### A crystal with a set effective electron mass among crystals that contain oxygen

Which of 12 crystals that contain oxygen has an effective electron mass of 0.186 mₑ, within 0.020 mₑ? The effective electron mass is calculated for one candidate at a time, with LDA in FLEUR MaX-R8.1. Relaxation of the structures preceded these runs and used r2SCAN.

Known minimum direct gaps from earlier calculations, listed by candidate:

| candidate | minimum direct gap (eV) |
|---|---|
| TiO2 (fluorite) | 1.736 |
| ZrHf3O8 (Pm-3m) | 3.259 |
| HfGeO4 (Cmmm) | 1.536 |
| GeSnO4 (Cmmm) | 0.969 |
| CaTiO3 (cubic perovskite) | 2.260 |
| Mg4ZnHgO6 (P-3m1) | 1.190 |
| KLaHf2O6 (P4/mmm) | 3.515 |
| ZrHfPb2O6 (Fm-3m) | 2.309 |
| BaTiO3 (cubic perovskite) | 1.824 |
| Mg4ZnSnO6 (P-3m1) | 1.101 |
| ZrSnO3 (P4mm) | 2.102 |
| Hf3SnO8 (Pm-3m) | 0.300 |

Guide for this search: among crystals that contain oxygen, those with a larger minimum direct gap mostly have a larger effective electron mass. This comes from earlier results.

Candidate 1 is ZrSnO3. The calculated effective electron mass is 0.352 mₑ. The value is too high, so the search moves to a smaller minimum direct gap. HfGeO4 has 1.536 eV, and its result is 0.343 mₑ. That is too high. Next comes a crystal with a smaller minimum direct gap: GeSnO4, at 0.969 eV. It gives 0.192 mₑ. This is the crystal that was looked for. The search ends here.